Screening crystals that contain silver by bulk modulus

This section looks for a bulk modulus of 96 GPa among 12 crystals that contain silver, with a tolerance of 4 GPa. Calculations use PET-OMat-S in UPET 0.3.1 and are done one by one.

For each candidate, the formation energy from earlier calculations is shown in the table.

| candidate | formation energy (eV/atom) |
|---|---|
| NbCoAg (Imma) | 0.36 |
| Ag2HgSnSe2S2 (C2) | -0.24 |
| GaInAg2Te4 (Aem2) | -0.27 |
| CuAgSn (half-Heusler) | 0.04 |
| AgSn3 (I4/mmm) | 0.05 |
| HfAg3 (P6_3/mmc) | 0.13 |
| Ag4Bi4Se7S (R3m) | -0.25 |
| Sr2AgAuSb2 (P-6m2) | -0.81 |
| TaNbAgMo3 (Cmm2) | 0.12 |
| FeAg3 (Cu3Au type) | 0.34 |
| In2NiAg (C2/m) | -0.05 |
| CaAg3Pt2 (P6/mmm) | -0.31 |

In earlier results for crystals that contain silver, formation energy and bulk modulus mostly rise together. We pick candidates with this in mind.

We start with Ag4Bi4Se7S, which gives 55 GPa. To bring the value up, a crystal with a higher formation energy is chosen. This is CuAgSn (0.04 eV/atom), which gives 78 GPa. Drawing a straight line through the last two results gives a formation energy near 0.27 eV/atom. Next is FeAg3, with 0.34 eV/atom. It gives 98 GPa. This crystal is the one that was looked for.